Solution: a crystal among crystals of space group Imm2 with a set volume per atom

Problem: find a crystal among 13 crystals of space group Imm2 with a volume per atom of 23.974 Å³, within 0.800 Å³. Method: calculate the volume per atom with LDA in VASP, candidate by candidate.

Each candidate's mean atomic mass is already available, as the table shows.

\begin{tabular}{lr}
\hline
candidate & mean atomic mass (u) \\
\hline
P3N5 & 20.37 \\
ZnCd2Te2Se & 104.06 \\
CrWMo2O12 & 38.73 \\
SrCaRu2O6 & 42.58 \\
HfTiV2O8 & 38.02 \\
Hf4Ta3 & 179.54 \\
GaIn2AsP2 & 72.71 \\
Li2CuO2 & 21.88 \\
Zn3SeS2 & 56.54 \\
Al2GaAsP2 & 43.43 \\
Sb3N5 & 54.41 \\
Si3Ge3N8 & 29.59 \\
Cd4PbSe5 & 105.17 \\
\hline
\end{tabular}

Earlier results for crystals of space group Imm2 show that those with a higher mean atomic mass mostly have a larger volume per atom. This guides the choice.

First, HfTiV2O8 is calculated. The result is 10.262 Å³. Too low. A higher mean atomic mass should help, so the next candidate is Cd4PbSe5, with a mean atomic mass of 105.17 u. It gives 29.116 Å³. The linear estimate from the last two results is a mean atomic mass of about 86.86 u. Of the crystals left, GaIn2AsP2, at 72.71 u, is nearest, and it gives 23.814 Å³. The search is therefore complete after three runs, and this crystal is the answer.